# Selecting by band gap among crystals of two elements

The task is to identify, from 11 crystals of two elements, a crystal whose band gap equals 6.554 eV within 0.300 eV. I proceed candidate by candidate, calculating the band gap with DD-RSH-CAM in VASP 6.6.1. Before these calculations, I relaxed the structures with a different method, HSE06. For each candidate the mean atomic mass is already known. It is listed in the following table.

```
candidate,mean atomic mass (u)
GaN (rock salt),42
ZnTe (wurtzite),96
ZrO2 (Pca2_1),41
NaO (P4_2/mnm),19
BaSe (CsCl type),108
SiO2 (P4_12_12),20
CaSe (CsCl type),60
HfO2 (P4_2/nmc),70
SiO2 (I-42d),20
TeO2 (P4_12_12),53
GaN (zinc blende),42
```

My choice is guided by earlier results for crystals of two elements, in which those with a higher mean atomic mass mostly show a smaller band gap.

A first calculation, for SiO2 (P4_12_12), gives 10.838 eV.

As the value is too high, I went on to CaSe, whose mean atomic mass of 60 u is higher. The calculation gives 1.745 eV.

From the last two results, a linear estimate gives a mean atomic mass of about 39 u for the target. The candidate left with the closest mean atomic mass is ZrO2 (41 u), and it gives 6.465 eV.

This is the crystal I was looking for, so the search ends here, after three runs.